The share of Sb replaced by As at which the lattice parameter c of Sb (R-3m) reaches 9.9700 Å within 0.0500 Å is sought. It is determined by LDA calculations with VASP 6.6.1. Calculations can be carried out only at 0, 25, 50, 75 and 100 %.

The first run, at 25 %, gives 10.6977 Å. Since the result is too high and one run does not show the direction, 75 % is tried next. The result is 10.2000 Å.

A straight line through the last two runs reaches the target at about 98 %. The nearest available setting is 100 %, which gives 9.9958 Å. This result lies within the tolerance of the target value, so no further runs were made.